The question was which of 13 crystals that contain antimony had a band gap of 1.140 eV, within 0.070 eV. We calculated the band gap one candidate at a time, with HSE06 in PySCF. Before these calculations, the structures were relaxed with PBEsol.

The mean atomic mass did not need calculating. It was known for all candidates, as follows.

| candidate | structure | mean atomic mass (u) |
|---|---|---|
| KHgSb | P6_3/mmc | 120.5 |
| InAlSb2 | Pmn2_1 | 96.3 |
| Tl2BiSbS4 | C2/m | 108.5 |
| AlGaInSb3 | P3m1 | 96.1 |
| Al4Sb3P | P-43m | 63.0 |
| SbTeSe | C2/m | 109.4 |
| Al4Sb3As | I-42m | 68.5 |
| In2SbP | R3m | 95.6 |
| BiSbTe2Se2 | C2/m | 124.0 |
| Ga3InSb4 | P-4m2 | 101.4 |
| Al4SbAs2P | P3m1 | 51.3 |
| CsK2Sb | Heusler | 83.2 |
| Al4Sb3As | P3m1 | 68.5 |

We relied on a trend seen in crystals that contain antimony. Where the mean atomic mass was higher, the band gap was mostly smaller. The next candidate was picked on that basis.

1. The first candidate was AlGaInSb3. Its band gap came out as 0.435 eV.
2. The result was below the target. We chose Al4Sb3As (P3m1), whose mean atomic mass was lower at 68.5 u. It gave 0.871 eV.
3. From the last two results, a straight line pointed to a mean atomic mass near 51.5 u. We took Al4SbAs2P, whose mean atomic mass was 51.3 u. It gave 1.151 eV.

The crystal matched the target. We stopped here.